**Searching crystals that contain zinc for a target formation energy**

Target: a formation energy of −0.95 eV/atom ± 0.08 eV/atom, sought among 14 crystals that contain zinc. Each candidate is a separate PBE calculation in VASP 6.6.1. Values of mean nearest-neighbour distance from earlier calculations are listed for every candidate below.

| candidate | structure | mean nearest-neighbour distance (Å) |
|---|---|---|
| LaZn2AlAs | P4/nmm | 2.70 |
| Zn2Al5 | C2/m | 2.81 |
| Zn4Ni5Sn | P4/mmm | 2.54 |
| ZnCu4HgSi2Se8 | C2 | 2.40 |
| Zn3In2Ni3 | Pmm2 | 2.57 |
| La2ZnAu | P4/mmm | 3.27 |
| NaZnSn | P6_3/mmc | 2.93 |
| Zn3Ga2GeO8 | Cm | 1.95 |
| ZnF2 | fluorite | 2.20 |
| Zn3CdS4 | P-43m | 2.39 |
| Ta2ZnO6 | P4_2/mnm | 2.01 |
| Zn2NiPt | Pmmm | 2.60 |
| YZnAlPd | F-43m | 2.88 |
| Zn3CdTe2SeS | Cm | 2.51 |

Earlier results for crystals that contain zinc show that those with a larger mean nearest-neighbour distance mostly have a higher formation energy, and this guided the choice of candidates. Zn3CdTe2SeS is calculated first and gives −0.54 eV/atom. With the result too high, the next choice is Zn3CdS4, which has a smaller mean nearest-neighbour distance (2.39 Å). The calculation gives −0.75 eV/atom. Draw a straight line through the last two results. It reaches the target near a mean nearest-neighbour distance of 2.28 Å. The closest remaining candidate is ZnF2 (2.20 Å), and it gives −2.16 eV/atom. The search ended without a match. On the results gathered and the rule that guided the search, the wanted crystal should have a mean nearest-neighbour distance between 2.20 Å and 2.39 Å, but none of the untried candidates falls in that range. The closest result was that of Zn3CdS4, at −0.75 eV/atom.